# Finding a crystal with a chosen ionisation energy among single layers

Problem: among 14 single layers, find one with an ionisation energy within 0.05 eV of 5.99 eV. Method: HSE06@PBE, in GPAW 26.7.0, calculating one candidate after another. The atomic positions and cell shapes come from an earlier relaxation with r2SCAN+D3(BJ).

For each candidate, the band gap is available from earlier calculations, as listed here.

```
candidate  band gap (eV)
Sb2S2O             2.739
AsPTe3             0.746
Sb2S3              1.984
ZrBrN              3.149
WMo3S8             2.282
HfPt2S6            2.416
ZrHf2Se6           1.401
PbI2               3.224
ZrS3               2.176
GeAs               2.110
HfSe2              1.437
Mo2TeS3            1.998
LiHO               5.618
PtSnS4             2.057
```

Earlier calculations on single layers show that the ionisation energy mostly increases with the band gap. This rule, which we apply only to single layers, guides the choice. Starting with ZrBrN, we find an ionisation energy of 7.05 eV. Since the value is too high, we look for a smaller band gap. ZrHf2Se6, at 1.401 eV, gives 6.01 eV. The result fits the target of 5.99 eV, so this is the crystal we wanted. In all, the search took two runs.